Sought: the strain along [001] under uniaxial stress at which B2PN (P-4m2) has an elastic constant C12 of 32.00 GPa, within 0.60 GPa. Calculated with PBEsol in Quantum ESPRESSO. Runs are possible only at the following settings: 0, +1.5, +3 and +4.5 %.

The search starts at +1.5 %, with a result of 35.40 GPa. Too high. With one run the direction is unknown, so a second run is made at 0 %: 39.74 GPa. By a straight line through the last two runs, the target lies near +2.7 %. At +3 %, the nearest available setting, the result is 31.67 GPa. That is close enough to the target, so the search stops here.

The following table collects the runs in the sequence in which they were performed.

| strain (%) | C12 (GPa) |
|---|---|
| 1.5 | 35.40 |
| 0 | 39.74 |
| 3 | 31.67 |